# Screening crystals of space group I4/mcm for a given density

The task is to find, among 10 crystals of space group I4/mcm, a crystal with a density of 8.5 g/cm³, within 0.3 g/cm³. We calculate the density for one candidate after another, with SevenNet-l3i5 in SevenNet.

Each candidate comes with a known mean atomic mass, listed here.

```
candidate  mean atomic mass (u)
Mo5SiB2                   66.18
Ba3SiO5                   57.79
ScAlO3                    23.99
Na2Au                     80.98
CuBi2                    160.50
ScInO3                    41.55
SrSnO3                    50.87
PdPb2                    173.61
CaMnF4                    28.50
CaIrO3                    56.06
```

For crystals of space group I4/mcm, earlier results suggest a simple trend: the mean atomic mass and the density tend to rise together, so a higher mean atomic mass mostly means a higher density. We let this trend guide the search. Our starting candidate is CuBi2. Its density turns out to be 10.9 g/cm³. We are above the target, and a crystal with a lower mean atomic mass comes next: Mo5SiB2, at 66.18 u. Its result is 8.6 g/cm³. With this, the target of 8.5 g/cm³ is met, and the search among the crystals ends.